I looked for the share of In replaced by Al that gives In4Sb3N (P-43m) a mean nearest-neighbour distance of 2.424 Å, allowing 0.030 Å either way. The calculations use PBE in VASP. The available runs cover 0, 25, 50, 75 and 100 % and nothing in between.

The run at 0 % comes out at 2.503 Å.
My first run used a setting at one end of the available range, and the value came out too high. That left only the settings on one side. I ran 50 % next, and it gave 2.337 Å.
The linear estimate from the last two points is 24 %. I take 25 % as the nearest available setting. It gives 2.360 Å.
No available setting hits the target of 2.424 Å within the tolerance. It lies between the results of 0 % and 25 %, which are next to each other. Of these two, 25 % comes closest, giving 2.360 Å. By a straight line between them, the target would be reached at about 14 %.

All runs described above are listed below in the order I made them.

```
share replaced (%)  mean nearest-neighbour distance (Å)
0                                                 2.503
50                                                2.337
25                                                2.360
```